Calculations with r2SCAN in the unnamed plane-wave code are used to find the biaxial strain in the (001) plane at which the in-plane stress of V3MoO8 (C2/m) comes to 4.35 GPa, within 0.40 GPa. For this question the available settings are -1.5, -0.75, +0.75 and +1.5 %. No other values can be computed.

At −1.5 %, the first run yields −4.45 GPa. It is known that more stretching needs more tensile stress. As the value obtained so far is too low, the search moves to +0.75 %, and the result there is 2.24 GPa. The last two results, joined by a straight line, reach the target at about +1.46 %. A run at +1.5 %, the nearest setting, gives 4.51 GPa. The result lies within the tolerance, and the search stops here.